This search looks among 13 crystals of space group R3 for a Young's modulus of 76.76 GPa within 8.00 GPa. Candidates are taken one by one, and each is calculated with MACE-MPA-0 in MACE. The table below gives the volume per atom for each candidate, taken from earlier calculations.

| candidate | volume per atom (Å³) |
|---|---|
| Ni3IrSi4 | 11.85 |
| Al4Ga3InO12 | 9.65 |
| TiRu2BiO6 | 11.84 |
| La5ScO9 | 16.17 |
| NaLiIr2O6 | 10.66 |
| TiCoNiSnO6 | 11.10 |
| VAl3O6 | 9.21 |
| NiPbBi2O6 | 14.23 |
| Al3GaSe6 | 21.24 |
| YAl2InO6 | 11.27 |
| MnSnSe3 | 24.85 |
| HfZn2GeO6 | 10.91 |
| BaCdSn2O6 | 15.02 |

For crystals of space group R3, earlier results suggest that the Young's modulus is mostly lower where the volume per atom is larger. We use this as a guide.

The first candidate is HfZn2GeO6, and its Young's modulus comes out as 218.85 GPa. The result is too high. Going to a larger volume per atom leads us to Al3GaSe6 (volume per atom 21.24 Å³), with a result of 67.50 GPa. Because the last result is too low, the next choice is BaCdSn2O6, a crystal with a smaller volume per atom (15.02 Å³). It gives 97.78 GPa. This is too high, so we move to a crystal with a larger volume per atom: La5ScO9, with 16.17 Å³. It gives 79.06 GPa. This crystal therefore meets the target of 76.76 GPa, and the search is complete.